## Crystals of space group P1: looking for a chosen minimum direct gap

Among 13 crystals of space group P1, we want one whose minimum direct gap comes to 0.660 eV, within 0.090 eV. Calculations run one candidate at a time with PBEsol in VASP 6.6.1. The table below lists the formation energy for each candidate, taken from earlier calculations.

```
candidate	formation energy (eV/atom)
Zn2HgS3	-0.453
ZrTi3O8	-3.228
Si3GeP4SeO	-0.444
K2Li8NbVO10	-2.238
ScInSiSnO7	-2.403
Si2GeSnO8	-2.196
SiGeSnO6	-1.983
AlGaIn2Se6	-0.574
Mg4Si2GeSnO12	-2.484
Si3GeAs4SeO	-0.314
ScAlGa4In2S12	-0.784
Mg4ZrSi2SnN8	-1.095
ZnBe2Cd3S6	-0.766
```

Past results for crystals of space group P1 point the way: a higher formation energy has mostly come with a smaller minimum direct gap, and the choice follows from that.

1. The first candidate is Si2GeSnO8, and its minimum direct gap comes out as 3.161 eV.
2. The result is too high, so the next formation energy should be higher. Si3GeAs4SeO has −0.314 eV/atom. It gives 0.663 eV.

This is the crystal we were looking for, so the search stops here.